The question addressed is which of 16 crystals of three elements has an effective hole mass of 0.430 mₑ, within 0.070 mₑ. The effective hole mass is calculated one candidate at a time with SCAN in GPAW. The structures used here had been relaxed beforehand with PBE. The minimum direct gap of each candidate, as known from earlier calculations, is listed in the following table.

| candidate | minimum direct gap (eV) |
|---|---|
| Na2LiS3 (Amm2) | 1.983 |
| AlAgTe2 (I-42d) | 1.364 |
| HfSnO4 (Cmmm) | 2.737 |
| YCoO3 (R3c) | 1.345 |
| SrMg2Bi2 (P-3m1) | 0.669 |
| Ga4AsP3 (Cm) | 1.556 |
| SrMg2Sb2 (P-3m1) | 1.962 |
| Ga3AlAs4 (Pm) | 0.674 |
| SrMg2P2 (P-3m1) | 2.678 |
| AlIn5P6 (P3m1) | 1.061 |
| GaIn3S6 (R3) | 0.806 |
| SrMg2As2 (P-3m1) | 2.087 |
| Al5GaN6 (P31m) | 4.239 |
| HfSiO4 (Cmmm) | 2.398 |
| SiSnC2 (P6_3mc) | 2.350 |
| Ga8As7P (Cm) | 0.611 |

In choosing candidates, use is made of earlier results for crystals of three elements, in which a larger effective hole mass was mostly found where the minimum direct gap was larger.

A first calculation was made for HfSiO4, giving 1.717 mₑ. That is too high, so the next candidate should have a smaller minimum direct gap: Ga8As7P, with a minimum direct gap of 0.611 eV. It gives 0.087 mₑ. According to a straight line through the last two results, a minimum direct gap of about 0.987 eV is needed. The nearest remaining candidate, AlIn5P6 (1.061 eV), gave 0.189 mₑ. A linear estimate from the last two results places the target near a minimum direct gap of 2.124 eV. The closest remaining candidate is SrMg2As2, at 2.087 eV, for which 0.296 mₑ was obtained. Since the result was too low, SiSnC2 was chosen next for its larger minimum direct gap of 2.350 eV. A value of 0.462 mₑ was obtained. With 0.462 mₑ, SiSnC2 meets the target. In total, five runs were made.